**Identification of a crystal with a given density from among crystals of space group P6_3mc**

From 16 crystals of space group P6_3mc, a crystal is to be identified whose density is 5.62 g/cm³, within 0.20 g/cm³. The density is obtained one candidate at a time from PBE calculations in VASP.

The candidates are listed below together with their known mean atomic mass.

\begin{tabular}{lr}
\hline
candidate & mean atomic mass (u) \\
\hline
Te & 127.60 \\
LiCl & 21.20 \\
CdHg2Se3 & 125.08 \\
Cd3Te2Se & 111.90 \\
Mg2ZnTe3 & 82.80 \\
Al2GaP3 & 36.10 \\
Be3Te2Se & 60.20 \\
GaIn2As3 & 87.35 \\
Si2GeC3 & 27.47 \\
SiSbSe & 76.27 \\
CaPtSe2 & 98.28 \\
Hf2AlN3 & 71.00 \\
SiGeO4 & 27.45 \\
Ge7Sn & 78.39 \\
Cd3Se2S & 87.87 \\
MgO & 20.15 \\
\hline
\end{tabular}

Among crystals of space group P6_3mc, a higher mean atomic mass has in earlier results mostly gone with a higher density, and the search is guided accordingly.

Starting with CdHg2Se3, the calculated density is 6.82 g/cm³. The value is too high. Taking CaPtSe2 next, whose mean atomic mass is 98.28 u and thus lower, gives 7.23 g/cm³. The rule of thumb fails for CaPtSe2, whose result moved away from the target. The mean atomic mass is thus not decisive on its own, and further candidates are calculated. As the value exceeds the target, the next candidate should have a lower mean atomic mass. This is Be3Te2Se, at 60.20 u, which gives 4.74 g/cm³. The last two results, joined by a straight line, point to a mean atomic mass of about 73.66 u. The nearest candidate left is SiSbSe (76.27 u), which gives 5.50 g/cm³. This lies within the tolerance, and the crystal is accordingly the one sought.